The target is a minimum direct gap of 0.96 eV for In2SeS (P-3m1), within 0.05 eV, and the setting to be found is the number of layers. All runs use PBE in PySCF. The crystal structures had been relaxed with PBE+D3(BJ) before these calculations were run. Runs are possible at 1, 2, 3 and 4 layers and at no other setting.

A first run at 4 layers gives 0.86 eV. The starting setting sat at the edge of what is available, and the value it produced is too low. That leaves only settings on one side. Running 2 layers next gives 1.24 eV. The results at 2 layers and 4 layers bracket the target. A run at 3 layers, between them, gives 0.99 eV. This is within the tolerance, so the search ends here after three runs.

The following table gives each run in turn, in the same order as the calculations were done.

```
layers  minimum direct gap (eV)
4                          0.86
2                          1.24
3                          0.99
```